**Finding the share of Si replaced by Sn that gives SiGe (wurtzite) a chosen mean nearest-neighbour distance**

Our task is to find the share of Si replaced by Sn that brings the mean nearest-neighbour distance of SiGe (wurtzite) to 2.4956 Å, within 0.0090 Å. Each trial is a calculation with PBE, run in GPAW. Only a fixed set of settings can be run: 0, 33.3, 66.7, 83.3 and 100 %.

At 66.7 %, the starting point, the value comes out as 2.5120 Å.

Too high. Since one run gives no direction, the next run is at 100 %, and it yields 2.6817 Å.

The last step went the wrong way. The next run is on the other side, at 33.3 %, and gives 2.4657 Å.

No available setting meets the target. Between the neighbours 33.3 % and 66.7 % the result crosses 2.4956 Å, but both miss it by more than the tolerance. The nearer one is 66.7 %, which gives 2.5120 Å. Drawing a straight line between them, we would expect the target at about 55 %.